### What biaxial strain in the (0001) plane gives Al2AsP (P3m1) the wanted density

Aim of these runs: find the biaxial strain in the (0001) plane at which the density of Al2AsP (P3m1) comes to 3.097 g/cm³ within 0.005 g/cm³. Method: PBEsol, program: VASP. Runs are possible at -0.75, 0, +0.75 and +1.5 % only, so I have to work with those points.

At 0 % the first run gives 3.064 g/cm³. The last result is too low, and stretching a crystal usually lowers its density. I therefore chose -0.75 % as the next setting. Result: 3.098 g/cm³.

The result matches the target of 3.097 g/cm³ closely enough, so I end the search. Interpolated between the runs, the value would be exactly 3.097 g/cm³ at roughly -0.728 %.